We search 10 crystals that contain scandium for a mean nearest-neighbour distance of 2.2515 Å within 0.0300 Å, calculating each candidate separately with vdW-DF-cx in SIESTA 5.4.2. Below, we list the mean atomic mass that is already known for each candidate.

```
candidate,mean atomic mass (u)
ScN (rock salt),29.48
Sc2GaInSe6 (R3),74.83
ScVCl6 (P-31m),38.57
ScPdAs (half-Heusler),75.43
Sc2Ge (P6_3/mmc),54.18
BaScO3 (cubic perovskite),46.06
La2ScTa (Pmm2),125.93
ScGaCu2O4 (P-3m1),38.22
Sc4ZnCdO8 (F-43m),34.69
ScVAs2I2 (Cm),83.26
```

Earlier results for crystals that contain scandium show that those with a higher mean atomic mass mostly have a larger mean nearest-neighbour distance. This guides the choice among the candidates. Sc4ZnCdO8 comes first and gives a mean nearest-neighbour distance of 2.0841 Å. To raise the value, the next candidate is BaScO3, with a higher mean atomic mass of 46.06 u. It gives 2.2539 Å. That matches the target of 2.2515 Å within the tolerance, and the search ends after two runs.